From 9 crystals that contain aluminium, a crystal is to be identified whose formation energy is -0.345 eV/atom, within 0.030 eV/atom. The formation energy is obtained one candidate at a time from PBE+D3 calculations in CP2K.

For each candidate, the mean nearest-neighbour distance has already been calculated. The values are as follows.

| candidate | mean nearest-neighbour distance (Å) |
|---|---|
| AlInC (half-Heusler) | 2.531 |
| Al2Ga3Sb3As2 (R3m) | 2.566 |
| Al4As3P (Cm) | 2.420 |
| Al2CuAgS4 (I-4) | 2.295 |
| Al3SbAsP (P3m1) | 2.461 |
| AlIn2AsP2 (P3m1) | 2.488 |
| AlAuO2 (R-3m) | 2.115 |
| Al2SbAs (P-4m2) | 2.549 |
| AlTlAsP (P3m1) | 2.507 |

Earlier results for crystals that contain aluminium show that those with a larger mean nearest-neighbour distance mostly have a higher formation energy. This guides the choice of candidates.

1. Starting with AlInC, the calculated formation energy is 1.195 eV/atom.
2. Since the value is too high, a candidate with a smaller mean nearest-neighbour distance is chosen, namely Al2CuAgS4 (2.295 Å). The calculation gives -0.907 eV/atom.
3. As the value falls short of the target, the next candidate should have a larger mean nearest-neighbour distance. This is Al3SbAsP, at 2.461 Å, which gives -0.375 eV/atom.

The result matches the target of -0.345 eV/atom within the tolerance, so this crystal is the one looked for, found after three runs.